Memo: pressure needed to reach a target density for LaCu2 (P6/mmm)

Target: a density of 7.75 g/cm³ for LaCu2 (P6/mmm), within 0.03 g/cm³. The setting varied is pressure, and the density is calculated with PBEsol using VASP 6.6.1. Only the following settings can be checked: 0, 1.5, 3, 4.5 and 6 GPa.

Starting at 6 GPa yields 8.00 g/cm³. The value so far is too high. Since pressure raises the density, the next run moves to 4.5 GPa, which gives 7.87 g/cm³. From the last two points, a linear estimate places the target at about 3.1 GPa. The run at 3 GPa, the closest setting, returns 7.74 g/cm³. This lies within tolerance of the target of 7.75 g/cm³, and the search ends after three runs.

The table below gives every run from this memo, in order of execution.

```
pressure (GPa)  density (g/cm³)
6                          8.00
4.5                        7.87
3                          7.74
```